Target: a mean nearest-neighbour distance of 1.876 Å for NbMoO5 (Amm2), within 0.001 Å. Calculations with PBEsol in VASP search over biaxial strain in the (001) plane. The search is limited to runs at -2.25, -1.5, -0.75 and 0 %.

The search starts at 0 % and gets 1.896 Å. So far the result is too high, and stretching a crystal usually moves its atoms apart. The search therefore moves to -1.5 %: 1.876 Å. The result lies within tolerance, and the search is complete after two runs.